Pressure and the volume per atom of Bi4AsBrO4 (C2/m)

Using PBE in Quantum ESPRESSO, I searched for the pressure at which Bi4AsBrO4 (C2/m) has a volume per atom of 19.746 Å³, within 0.040 Å³. Only the settings 0, 0.5, 1 and 2 GPa are open to calculation here.

I started at 0.5 GPa, which gives 19.835 Å³. The current value is too high. From physics, pressure lowers the volume per atom. The next setting is therefore 2 GPa, and there the value is 19.277 Å³. With the target between the values at 0.5 GPa and 2 GPa, I chose 1 GPa for the next run. It gives 19.632 Å³. Neither 0.5 GPa nor 1 GPa gives a result within the tolerance, although 19.746 Å³ lies between the two, and no setting lies between them. I report 0.5 GPa as the closest, at 19.835 Å³. A straight line through both results meets 19.746 Å³ at about 0.72 GPa.